## Screening crystals that contain titanium for a wanted volume per atom

Which of these 13 crystals that contain titanium has a volume per atom of 12.87 Å³, give or take 0.20 Å³? We go through them one by one, computing the volume per atom with BLYP in SIESTA.

The table below gives the mean atomic mass, which we already have for each candidate.

| candidate | structure | mean atomic mass (u) |
|---|---|---|
| HfTiO4 | I4_1/amd | 48 |
| HfTi3 | P4/mmm | 81 |
| ZrTiPb2O6 | R3m | 65 |
| TiZn | CsCl type | 57 |
| ZrTiO4 | I4_1/amd | 34 |
| HfTi2Pb3O9 | Cmmm | 69 |
| Ti3Nb2Ru5 | P2/m | 83 |
| TiMo3N4 | P2/m | 49 |
| CaTiO3 | cubic perovskite | 27 |
| TiN | rock salt | 31 |
| BaTiO3 | P4mm | 47 |
| ZrTi2N3 | I4/mmm | 38 |
| TiSiO4 | Cmmm | 23 |

Earlier results for crystals that contain titanium show that a higher mean atomic mass mostly goes with a larger volume per atom, and we use that to pick the next candidate. The first calculation is for TiZn, and the result is 15.86 Å³. The value lies above the target. A crystal with a lower mean atomic mass should help, so ZrTiO4 (34 u) is next, giving 12.93 Å³. This is the one we wanted, and the search ends after two runs.